At which thickness of a film with (100) faces does Ca2CuO3 (Immm) have a mean nearest-neighbour distance of 1.9909 Å, to within 0.0010 Å? Calculations with PBEsol in the unnamed plane-wave code are used to answer this. Runs are possible only at the following settings: 4.8, 6.5, 8.1 and 9.7 Å.

At 4.8 Å, the first result is 1.9748 Å. Too low at the extreme setting means the remaining settings are all on one side. The next run uses 6.5 Å and returns 1.9838 Å.

That step went the right way but not far enough, so the next run is at 9.7 Å. It gives 2.0002 Å. Since 6.5 Å and 9.7 Å bracket the target, 8.1 Å is tried next and gives 1.9908 Å. Being within the tolerance, this result concludes the search.